The question here is which of 8 crystals of space group Pm that contain oxygen has a density of 5.92 g/cm³, within 0.02 g/cm³. The density is calculated with optB88-vdW in SIESTA 5.4.2, one candidate at a time. Below we list the mean atomic mass of all candidates, which is already known.

```
candidate,mean atomic mass (u)
Ba2Sc4ZrHfO12,45.8
MgZn2CdO4,41.4
Zn2CdCuO4,46.3
Pb2SeSO6,62.1
TaNbO5,50.6
Zn2CdGeO4,47.5
Zn2CdSnO4,53.2
KLaHfTiO6,50.0
```

In earlier results for crystals of space group Pm that contain oxygen, the mean atomic mass and the density mostly rise together, those with a higher mean atomic mass having a higher density. We follow this trend in choosing.

The search opens with Zn2CdCuO4, whose density is 6.00 g/cm³.

Being above the target, this points to a lower mean atomic mass, so we try Ba2Sc4ZrHfO12 at 45.8 u. It yields 5.92 g/cm³.

That settles the search: this crystal is the one that was looked for.